# Maximum gap near the Fermi level across point defects in crystals that contain germanium and choice of a crystal with the wanted value

Using the unnamed code with PBEsol, the maximum gap near the Fermi level was computed candidate by candidate to find which of 12 point defects in crystals that contain germanium comes to 0.285 eV within 0.070 eV. Each candidate's distance to the site's neighbours has been obtained in earlier calculations. The values are summarised in the following table.

```json
[
  {"candidate": "Si7Ge", "crystal structure": "Pmm2", "defect": "As-doped, cell of 32 atoms", "mean distance to neighbours (Å)": 2.422},
  {"candidate": "Ag2GeS3", "crystal structure": "Cmc2_1", "defect": "Bi-doped, cell of 36 atoms", "mean distance to neighbours (Å)": 2.643},
  {"candidate": "GeN2", "crystal structure": "Pa-3", "defect": "F-doped, cell of 24 atoms", "mean distance to neighbours (Å)": 2.028},
  {"candidate": "SiGe5N8", "crystal structure": "Cc", "defect": "O-doped, cell of 28 atoms", "mean distance to neighbours (Å)": 1.919},
  {"candidate": "Ga4GeO8", "crystal structure": "C2/m", "defect": "Se-doped, cell of 39 atoms", "mean distance to neighbours (Å)": 2.398},
  {"candidate": "GeSe2", "crystal structure": "I-42d", "defect": "In-doped, cell of 48 atoms", "mean distance to neighbours (Å)": 2.585},
  {"candidate": "In2Ge2O7", "crystal structure": "Fd-3m", "defect": "Ga-doped, cell of 44 atoms", "mean distance to neighbours (Å)": 1.965},
  {"candidate": "Th2SiGeO8", "crystal structure": "I-4m2", "defect": "B-doped, cell of 48 atoms", "mean distance to neighbours (Å)": 1.493},
  {"candidate": "Si3Ge", "crystal structure": "Cm", "defect": "Sb-doped, cell of 24 atoms", "mean distance to neighbours (Å)": 2.581},
  {"candidate": "ZnGeN2", "crystal structure": "Pna2_1", "defect": "B-doped, cell of 32 atoms", "mean distance to neighbours (Å)": 1.617},
  {"candidate": "K2Ag2SiGeO6", "crystal structure": "C2", "defect": "Ni-doped, cell of 36 atoms", "mean distance to neighbours (Å)": 1.948},
  {"candidate": "Si7Ge3", "crystal structure": "Imm2", "defect": "6.67% As", "mean distance to neighbours (Å)": 2.449}
]
```

Since, for point defects in crystals that contain germanium, a larger distance to the site's neighbours has mostly been found together with a smaller maximum gap near the Fermi level, this trend served as a guide for the choice.

For Ni-doped K2Ag2SiGeO6, the first candidate, the result is 0.379 eV. As the value is above the target, Ga-doped In2Ge2O7 is chosen next for its larger distance to the site's neighbours of 1.965 Å, and it gives 1.250 eV. Contrary to the rule of thumb, the value for Ga-doped In2Ge2O7 lies further from the target, which indicates that the distance to the site's neighbours alone does not decide the outcome. As the value is above the target, As-doped Si7Ge is chosen next for its larger distance to the site's neighbours of 2.422 Å, and it gives 0.276 eV. The search thus ends with this crystal, which meets the target within the tolerance.